# Matching a target elastic constant C12 within crystals of space group P3m1 that contain oxygen

The search covers 16 crystals of space group P3m1 that contain oxygen for an elastic constant C12 of 58.1 GPa, within 4.0 GPa. Each candidate is run separately with SevenNet-l3i5 in SevenNet. Earlier calculations already provide the formation energies of the candidates, shown here:

```json
[
  {"candidate": "MgZnO2", "formation energy (eV/atom)": -2.04},
  {"candidate": "Tl2CO", "formation energy (eV/atom)": 0.54},
  {"candidate": "YScBi2O6", "formation energy (eV/atom)": -2.24},
  {"candidate": "LuYBi2O6", "formation energy (eV/atom)": -2.32},
  {"candidate": "Cd4SiGeO8", "formation energy (eV/atom)": -1.54},
  {"candidate": "ZnCdCuO3", "formation energy (eV/atom)": -0.90},
  {"candidate": "ZnCd2CuO4", "formation energy (eV/atom)": -0.91},
  {"candidate": "La2LuYO6", "formation energy (eV/atom)": -3.45},
  {"candidate": "Ce2LuScO6", "formation energy (eV/atom)": -3.35},
  {"candidate": "LuScBi2O6", "formation energy (eV/atom)": -2.26},
  {"candidate": "LaY2TiO6", "formation energy (eV/atom)": -3.17},
  {"candidate": "CaZnCd2O4", "formation energy (eV/atom)": -1.53},
  {"candidate": "Mg4SiSnO8", "formation energy (eV/atom)": -2.40},
  {"candidate": "Zn4SiGeO8", "formation energy (eV/atom)": -1.67},
  {"candidate": "MgZnCdO3", "formation energy (eV/atom)": -1.64},
  {"candidate": "MgHgO2", "formation energy (eV/atom)": -1.33}
]
```

Earlier results for crystals of space group P3m1 that contain oxygen show that a higher formation energy mostly goes with a lower elastic constant C12, which guides the choice. The first candidate, MgZnO2, gives 102.9 GPa. The result is too high. Next comes ZnCdCuO3, whose formation energy is higher (-0.90 eV/atom). It gives 102.1 GPa. To come down, the next choice is Tl2CO, whose formation energy of 0.54 eV/atom is higher. It gives 58.8 GPa. This crystal fits the target, so the search stops here.